## The density of crystals of space group P2/m that contain oxygen: finding a match to a target

The target is a density of 3.986 g/cm³, within 0.100 g/cm³, among 16 crystals of space group P2/m that contain oxygen. Each candidate is calculated separately with MACE-MPA-0 in MACE. The mean atomic mass of each candidate is already known:

| candidate | mean atomic mass (u) |
|---|---|
| HfGe2SnO8 | 48 |
| IrMo3O8 | 51 |
| LiLaZrTiO6 | 38 |
| ScInSeO2 | 54 |
| Mg8ZnCdO10 | 27 |
| CdCoPt2O4 | 78 |
| Mg4HfSnO8 | 37 |
| Mg5ZnO6 | 24 |
| Zr2HfTiO8 | 45 |
| AlGaCu2O4 | 36 |
| GaIn3Cu4O8 | 50 |
| Ca4SnPbO8 | 44 |
| TiIrRu2O8 | 48 |
| TiRu3O8 | 40 |
| NaLaZrTiO6 | 40 |
| KLaZrTiO6 | 41 |

In earlier results for crystals of space group P2/m that contain oxygen, mean atomic mass and density mostly rise together, a higher mean atomic mass coming with a higher density. The next candidate is chosen accordingly.

For HfGe2SnO8, the first candidate, the density is 7.072 g/cm³.

This is above the target. A candidate with a lower mean atomic mass should help, and Mg5ZnO6 has one, at 24 u. Its result is 4.026 g/cm³.

Being close enough to 3.986 g/cm³, this crystal ends the search.